## A target formation energy and where to find it among crystals of space group Pmma

Which of these 12 crystals of space group Pmma has a formation energy of −2.63 eV/atom, within 0.06 eV/atom? The formation energy is calculated for one candidate at a time with r2SCAN in VASP. Earlier calculations give the mean nearest-neighbour distance for each candidate:

```
candidate  mean nearest-neighbour distance (Å)
LiW                                      2.547
Ag3AuSn4                                 2.835
ZrTaN2                                   2.242
VMoN2                                    2.103
NbPt                                     2.784
ZrHfV4                                   2.652
RhIrW2                                   2.715
AgHgSI                                   2.585
IrW                                      2.726
TaNbN2                                   2.208
LuZrNO2                                  2.084
ZrHfTiAlN                                2.320
```

For crystals of space group Pmma, the mean nearest-neighbour distance and the formation energy have mostly risen together in earlier results. So we pick candidates with that in mind.

For NbPt, the first candidate, the calculation gives −0.70 eV/atom.

That is too high, so next is a crystal with a smaller mean nearest-neighbour distance. This is TaNbN2, at 2.208 Å, and it gives −1.31 eV/atom.

That is above the target. A crystal with a smaller mean nearest-neighbour distance should help, so LuZrNO2 (2.084 Å) is next, giving −2.62 eV/atom.

This is the crystal we were looking for, so the search stops here.